Searching crystals of three elements for a target minimum direct gap

Among 15 crystals of three elements, we search for one whose minimum direct gap is 1.27 eV within 0.20 eV. The candidates are calculated one by one with AM05, using Quantum ESPRESSO. All structures used here were first relaxed with PBEsol.

For every candidate we already know the mean atomic mass, as listed below.

| candidate | structure | mean atomic mass (u) |
|---|---|---|
| LiH2N | I-4 | 5.74 |
| Al4InP5 | R3m | 37.76 |
| Na2CuBr3 | P-3m1 | 58.21 |
| La2WO6 | I-42m | 61.96 |
| Zn5Se4S | R3m | 67.48 |
| GaInO3 | R3c | 46.51 |
| Si2GeO6 | C222 | 24.98 |
| WMoO6 | Pmm2 | 46.97 |
| HfPbO3 | cubic perovskite | 86.74 |
| Zn4SeS3 | P3m1 | 54.58 |
| AlPO4 | I-4 | 20.33 |
| BaPbO3 | Imma | 78.51 |
| Zn2SiO4 | Pbam | 31.83 |
| AgBiO2 | C2/m | 87.21 |
| MgZn2S3 | I-4m2 | 41.87 |

In crystals of three elements, as earlier results show, the minimum direct gap mostly decreases as the mean atomic mass becomes higher. This served as our guide in the search. The search begins with BaPbO3. Its minimum direct gap is 0.28 eV. Too low, so we move to a lower mean atomic mass. The candidate La2WO6 has 61.96 u and gives 4.17 eV. A linear estimate from the last two results gives a mean atomic mass of about 74.30 u. The closest remaining candidate is Zn5Se4S, at 67.48 u. It gives 1.31 eV. This is within the tolerance of the target value, so this crystal is the one we wanted and no further candidates need to be checked.